At what pressure does the lattice parameter c of LaMgScO4 (I4mm) come to 11.6464 Å, within 0.0080 Å? Calculations with PBEsol in Quantum ESPRESSO 7.5 provide the answer. Only a fixed set of settings could be run, namely 0, 2, 4 and 8 GPa.

The first run, at 8 GPa, gave 11.5657 Å. It is known that pressure usually shortens the lattice parameters. Because the current value was too low, this pointed to 2 GPa as the next setting, and the run there gave 11.6851 Å. A linear estimate from the last two results puts the target near 3.9 GPa. I used the closest available setting, 4 GPa, which gave 11.6428 Å. With this value inside the tolerance, I ended the search, having made three runs.